We look for a maximum zone-centre phonon frequency without LO shift of 192.77 cm⁻¹, within 3.00 cm⁻¹, among 11 crystals that contain palladium. Each candidate gets its own EAM calculation in LAMMPS. The mean nearest-neighbour distance of every candidate has been calculated before. These values appear in the table.

| candidate | structure | mean nearest-neighbour distance (Å) |
|---|---|---|
| Fe2Ni3PdPt2 | Pmm2 | 2.5536 |
| Fe3CoPd8 | P2/m | 2.6549 |
| CuAgPd2 | C2/m | 2.7086 |
| FeNiPd | Imm2 | 2.5722 |
| Co2PdPt | Cmmm | 2.6202 |
| AuPd2 | Immm | 2.7913 |
| Fe2Pd | P-6m2 | 2.5957 |
| FePd6Pt | P4/mmm | 2.7106 |
| Co2PdPt | C2/m | 2.6137 |
| Fe2PdPt | Pmmm | 2.6178 |
| Ni2Pd2Pt3 | R3m | 2.6462 |

For crystals that contain palladium, mean nearest-neighbour distance and maximum zone-centre phonon frequency without LO shift mostly move in opposite directions in earlier results. A larger mean nearest-neighbour distance thus points to a lower maximum zone-centre phonon frequency without LO shift. This rule is limited to crystals that contain palladium.

The first candidate is Ni2Pd2Pt3. Its maximum zone-centre phonon frequency without LO shift comes out at 250.22 cm⁻¹.

Since the result is too high, the next choice is FePd6Pt, with a larger mean nearest-neighbour distance of 2.7106 Å. The calculation gives 222.38 cm⁻¹.

A straight line through the last two results puts the target at a mean nearest-neighbour distance of about 2.7791 Å. Of the remaining candidates, AuPd2 comes nearest, at 2.7913 Å. It gives 167.03 cm⁻¹.

The range from 2.7106 Å to 2.7913 Å is where the wanted mean nearest-neighbour distance should lie. That range follows from the results so far and the rule that guided the search. It contains no untried candidate. The closest result was 167.03 cm⁻¹, for AuPd2. The search ends here without a match.